The mean nearest-neighbour distance of Sc3InO6 (R3) is to be brought to 2.0744 Å, within 0.0020 Å, by a suitable choice of biaxial strain in the (0001) plane. The calculations use PBE in VASP. Runs are possible at -2, -1, 0, +1 and +2 %, and not at any setting in between.

The result of the first run, at +1 %, is 2.0987 Å.

Here the value is too high, and stretching a crystal usually moves its atoms apart. This points to 0 % as the next setting, which yields 2.0865 Å.

Following a straight line through the last two runs, the target lies near −1.0 %. The next run uses −1 %, the nearest setting, and gives 2.0749 Å.

Since this falls within the tolerance, the search is complete after three runs.

All runs from the preceding steps appear in the table below, kept in the order in which they were made.

| strain (%) | mean nearest-neighbour distance (Å) |
|---|---|
| 1 | 2.0987 |
| 0 | 2.0865 |
| −1 | 2.0749 |